Selection of a crystal by band gap from crystals that contain lithium

The search concerns 12 crystals that contain lithium, of which one with a band gap of 2.892 eV (within 0.100 eV) is wanted. Each band gap is calculated separately with LDA in FLEUR. The geometries were taken from an earlier relaxation with PBEsol.

For every candidate, the mean atomic mass is already available, as listed below.

```
candidate           mean atomic mass (u)
Li2Cd2PN (R3m)                        47
LiPb (CsCl type)                     107
BaLiBi (P6_3/mmc)                    118
LiBeN (P2_1/c)                        10
LiZn2Ag (Heusler)                     61
LiCoSeO (R3m)                         40
Li2AlPd (F-43m)                       37
Li2TaNbO6 (R-3)                       38
LiCu2Ag2Cl5 (Cm)                      53
LiPt7 (Fm-3m)                        172
Li6HS2Br (C2)                         19
SrLi3GaTe4 (P-43m)                    77
```

Earlier results for crystals that contain lithium show that a higher mean atomic mass mostly goes with a smaller band gap. This is used to guide the choice. The first candidate is BaLiBi, for which a band gap of 0.433 eV is obtained. Too low a value is obtained, so the search moves to a lower mean atomic mass. For Li6HS2Br, with 19 u, the result is 2.950 eV. The target is met by this crystal, so no further candidates are examined.